We look for a crystal among 9 crystals that contain oxygen with a density of states near the Fermi level of 0.485 states/eV per atom. A deviation of up to 0.030 states/eV per atom is accepted. Each candidate is calculated separately with ABINIT 10.8.3 at the PBE level. The volume per atom of every candidate is already known from earlier calculations. Here they are.

<table>
<tr><th>candidate</th><th>volume per atom (Å³)</th></tr>
<tr><td>Sc2CO (P-6m2)</td><td>14.14</td></tr>
<tr><td>Ga2CO (P-6m2)</td><td>12.04</td></tr>
<tr><td>IrO2 (rutile)</td><td>10.84</td></tr>
<tr><td>MgNbO3 (cubic perovskite)</td><td>12.73</td></tr>
<tr><td>HfVO4 (I-4m2)</td><td>12.58</td></tr>
<tr><td>CuO (rock salt)</td><td>9.56</td></tr>
<tr><td>OsO2 (rutile)</td><td>10.83</td></tr>
<tr><td>MgCrO3 (cubic perovskite)</td><td>10.34</td></tr>
<tr><td>NbSnPb2O6 (Fm-3m)</td><td>14.10</td></tr>
</table>

In earlier results for crystals that contain oxygen, candidates whose volume per atom is larger mostly have a density of states near the Fermi level that is lower. We rely on this when choosing.

For CuO, the first candidate, we get 0.765 states/eV per atom. This is too high. So we pick a crystal with a larger volume per atom: IrO2, at 10.84 Å³. It gives 0.505 states/eV per atom. The target is met by IrO2, which gives 0.505 states/eV per atom, after two runs.